Calculations with r2SCAN+D3(BJ) in VASP search 11 films that contain aluminium for an ionisation energy of 5.81 eV, within 0.08 eV. One candidate is calculated at a time. Before the calculations, all structures were relaxed with PBEsol. For each candidate, the band gap was calculated earlier. These values appear below.

| candidate | crystal structure | film | band gap (eV) |
|---|---|---|---|
| Al3GaO6(0001) | – | 9 Å, Ga at the surface | 4.61 |
| AlP(110) | zinc blende | 15.5 Å | 1.53 |
| Al6As5P(010) | Cm | 18.0 Å | 1.28 |
| Al5Sb4As(11-20) | R3m | 8.6 Å | 0.98 |
| Al3As2P(11-20) | P3m1 | 7.9 Å | 1.50 |
| Al2BAs2P(010) | – | 11 Å, P at the surface | 0.93 |
| Al2BAs3(010) | – | 11 Å, As at the surface | 0.80 |
| Al2O3(0001) | – | 9 Å, Al at the surface | 5.69 |
| Al2CS(11-20) | P3m1 | 8.6 Å | 1.66 |
| AlGa2InO6(100) | – | 12 Å, In at the surface | 2.97 |
| Al2InAsP2(100) | Imm2 | 8.0 Å | 1.61 |

Among films that contain aluminium, a larger band gap mostly goes with a higher ionisation energy, according to earlier results. The search made use of this. First, Al6As5P(010) is tried. It gives an ionisation energy of 5.69 eV. The value is too low. The search moves to a larger band gap. AlP(110), with 1.53 eV, gives 6.01 eV. The result is too high. The next crystal, Al3As2P(11-20), has a smaller band gap of 1.50 eV. It yields 5.78 eV. This crystal is the one sought. The search needed three runs in total.